We have 9 crystals of space group P2_1/c that contain oxygen. We want one whose shear modulus is 15 GPa, give or take 2 GPa. Candidates are calculated one by one with MACE-MPA-0 in MACE 0.3.16. We start from known values. Earlier calculations give the volume per atom listed here for each candidate.

| candidate | volume per atom (Å³) |
|---|---|
| YScTi2O6 | 12.0 |
| CaLa2TiO6 | 13.8 |
| ScAl2InO6 | 11.2 |
| HfTaO4 | 12.3 |
| CaLa2ZrO6 | 14.9 |
| HfZn2SnO6 | 11.5 |
| BaPO3 | 18.3 |
| Sn2Sb2O7 | 20.1 |
| CaLa2HfO6 | 14.7 |

Earlier results for crystals of space group P2_1/c that contain oxygen show a pattern. Those with a larger volume per atom mostly have a lower shear modulus. This guides our choice.

HfTaO4 comes first. Its shear modulus is 63 GPa. Too high. The next candidate should have a larger volume per atom. We take BaPO3 (18.3 Å³), which gives 16 GPa. This crystal meets the target of 15 GPa. The search is complete.